On the pressure required for a target transverse speed of sound in NaAlSi (P4/nmm)

Calculations with PET-OMAD-S in UPET serve to establish the pressure at which NaAlSi (P4/nmm) attains a transverse speed of sound of 3.484 km/s, within 0.020 km/s. The available runs are restricted to the settings 0, 2, 4 and 6 GPa.

A first calculation at 6 GPa gives 3.556 km/s. Because the initial run was made at the extreme setting and its value was too high, the search could continue in one direction only. At 2 GPa the value is 3.364 km/s.

A straight line through the last two runs reaches the target at about 4.5 GPa. The nearest available setting is 4 GPa, which gives 3.474 km/s. This meets the target within the tolerance, and the search is concluded.